Calculations with EAM, performed in LAMMPS, are used to locate the strain along [11-20] under uniaxial stress at which NiCu9 (P-6m2) has a uniaxial stress of -3.36 GPa, within 0.30 GPa. Within this study, a crystal can be computed at -2, -1, +1 and +2 % only.

An initial run is made at +2 %, and it gives 2.19 GPa. It is well established that more stretching needs more tensile stress. As the current result was too high, the setting -1 % was the sensible next choice, and it returned -1.47 GPa. The two latest results, joined by a straight line, suggest about -2.5 %. At -2 %, the closest available value, the calculation gives -3.21 GPa. This meets the target within the tolerance, and three runs were needed in all.